# Screening of crystals of four elements for a target formation energy

Which of 13 crystals of four elements has a formation energy of -1.54 eV/atom within 0.10 eV/atom? To answer this, candidates were calculated one after another using PBE as implemented in VASP. The following table lists, for each candidate, the volume per atom established in earlier calculations.

```
candidate     structure  volume per atom (Å³)
CdCuW2O8             P2                  12.3
ZrTi2MoO8          C222                  12.8
Si4GeSn4C3           Cm                  19.5
In4SbAsP2         I-42m                  29.6
SiGeSnO6             Cc                  13.2
Al2In3Sb2As3        R3m                  29.8
Ba2NbFeO6        P4/mmm                  13.8
Zr2Hf2NbN5       I4/mmm                  11.7
NbNiWSi6           I4mm                  13.6
Sc2Co3Ru3C2       P-4m2                  12.4
V10NiSnSb4         I422                  15.9
SnPb4Te4Se         Imm2                  33.9
MnCoPI             P3m1                  19.3
```

The choice of the next candidate draws on earlier results for crystals of four elements, in which a larger volume per atom was mostly accompanied by a higher formation energy. The first calculation, for Sc2Co3Ru3C2, yields a formation energy of -0.30 eV/atom. The value lies above the target. The next candidate, Zr2Hf2NbN5, has a smaller volume per atom of 11.7 Å³ and yields -1.61 eV/atom. The search thus ends with this crystal, whose value agrees with the target of -1.54 eV/atom within the tolerance.